To find which of 14 crystals of three elements has a maximum zone-centre phonon frequency without LO shift within 20.0 cm⁻¹ of 171.9 cm⁻¹, I calculated the candidates in turn with PBEsol, using VASP.

From earlier calculations, the mean nearest-neighbour distance of each candidate is already known:

```
candidate         structure  mean nearest-neighbour distance (Å)
GaCoCu2             Heusler                               2.4713
Ni2SiGe              Pmn2_1                               2.2949
TaCu2Rh              P4/mmm                               2.6178
DyNiSb         half-Heusler                               2.7159
MgNiAs         half-Heusler                               2.4774
RbCdBr3    cubic perovskite                               2.9555
LuNbO4                P-4m2                               2.0647
TaNbAl2             Heusler                               2.7697
Mn2AlAu                Pmmm                               2.6352
ScCuSn         half-Heusler                               2.6632
V2FeRu               P4/mmm                               2.4981
Zr3TiO8               I-42m                               1.9804
AgNO2                  Imm2                               1.4882
MoSbN                P4/nmm                               2.1119
```

I chose with one rule in mind: for crystals of three elements, earlier results show the mean nearest-neighbour distance and the maximum zone-centre phonon frequency without LO shift mostly move in opposite directions, so a larger mean nearest-neighbour distance points to a lower maximum zone-centre phonon frequency without LO shift. First up was Mn2AlAu, at 304.4 cm⁻¹. Too high. Next I took TaNbAl2, whose mean nearest-neighbour distance is larger (2.7697 Å), and got 300.5 cm⁻¹. That was too high. I tried RbCdBr3 next, with a mean nearest-neighbour distance of 2.9555 Å, which is larger, and found 163.2 cm⁻¹. So this one fits, and I did not need to look further.